## Looking through crystals that contain zinc for a wanted band gap

Using WC in GPAW, calculate the band gap of 11 crystals that contain zinc one by one until one comes to 0.72 eV within 0.07 eV. The crystal structures used here come from relaxations done with LDA. Known mean atomic mass for all candidates:

```
candidate     structure  mean atomic mass (u)
ZnO            P4_2/mnm                 40.69
ZnCd3TeSe3          R3m                 95.89
ZnCd3Te3Se          R3m                108.05
Mg2ZnO3           P-3m1                 27.00
Mg6ZnCdSe8         Cmmm                 59.71
Zn3SiTe            Pmmm                 70.36
ZnCd3S4           P-43m                 66.36
CdZnS2            P-4m2                 60.48
Zn2AsBr             R3m                 71.40
Zn3CdS4           P-43m                 54.60
Zn2Hg2Te2SeS       Pmm2                112.27
```

In earlier results for crystals that contain zinc, a smaller band gap was mostly found together with a higher mean atomic mass. This steers the choice.

Began with Zn3SiTe and got 0.00 eV.

Since the last result is too low, tried Mg6ZnCdSe8 (a lower mean atomic mass, 59.71 u) and got 0.29 eV.

From a linear estimate the target should lie at a mean atomic mass of about 43.92 u. The nearest candidate still untried is ZnO, at 40.69 u, which gives 0.74 eV.

Match found: this is the crystal that was looked for. Search closed.